### A search for a wanted band gap among crystals that contain zirconium

Which of 15 crystals that contain zirconium has a band gap of 0.918 eV, within 0.100 eV? Calculations in Elk with AM05 answer this, one candidate after another. Before these calculations, the structures were relaxed with another method. That method was PBE.

Before the search, the mean atomic mass is known for all candidates. Here are the values.

| candidate | structure | mean atomic mass (u) |
|---|---|---|
| ZrGeO4 | P-4m2 | 37.98 |
| ZrTiO4 | P-4m2 | 33.85 |
| ZrHfC2 | R-3m | 73.43 |
| ZrHfO4 | P-4m2 | 55.62 |
| ZrSiTe | P4/nmm | 82.30 |
| ZrHfNb2O8 | Pmm2 | 48.63 |
| SrZrO3 | cubic perovskite | 45.37 |
| ZrS2 | P4_2/nmc | 51.78 |
| ZrHfTaN3 | P-3m1 | 82.11 |
| ZrSnTe | P4/nmm | 112.51 |
| ZrSe2 | P4_2/nmc | 83.06 |
| ZrO2 | fluorite | 41.07 |
| ZrHfNbN3 | P-3m1 | 67.44 |
| BaSrZr2O6 | Fm-3m | 50.34 |
| PbZrO3 | cubic perovskite | 69.28 |

Earlier results for crystals that contain zirconium show a pattern. Those with a higher mean atomic mass mostly have a smaller band gap. This guides our choice among them.

The first crystal tried is ZrSnTe. The result is 0.000 eV. The result is too low. The search moves to a lower mean atomic mass. The next candidate is ZrSe2, at 83.06 u. It yields 0.420 eV. By a straight line through the last two results, the target lies near a mean atomic mass of 48.14 u. We take ZrHfNb2O8, whose mean atomic mass of 48.63 u is closest among those left. It gives 0.000 eV. ZrHfNb2O8 did not bring the value closer to the target. The rule of thumb fails in this case. So the mean atomic mass does not settle everything. We go on with the search. Since the result is too low, the next candidate has a lower mean atomic mass. It is ZrGeO4, whose mean atomic mass is 37.98 u. The calculation gives 0.929 eV. This value is close enough to 0.918 eV. The search is complete after four runs.